**Finding the biaxial strain in the (0001) plane that gives GaBP2 (R3m) its wanted in-plane stress**

At which biaxial strain in the (0001) plane does the in-plane stress of GaBP2 (R3m) reach -2.4 GPa, within 0.5 GPa? Calculations with r2SCAN in GPAW answer this. Only the settings -2, -1, +1 and +2 % are available for a run, and the search stays within them.

At +2 %, the first calculation yields 4.6 GPa.

So far the value is too high. We know that more stretching needs more tensile stress. This points to +1 % as the next setting, and it yields 2.4 GPa.

From a straight line through the last two points, the target lies at about -1.2 %. The nearest setting, -1 %, gives -2.6 GPa.

This meets the target of -2.4 GPa within the tolerance, after three runs in total.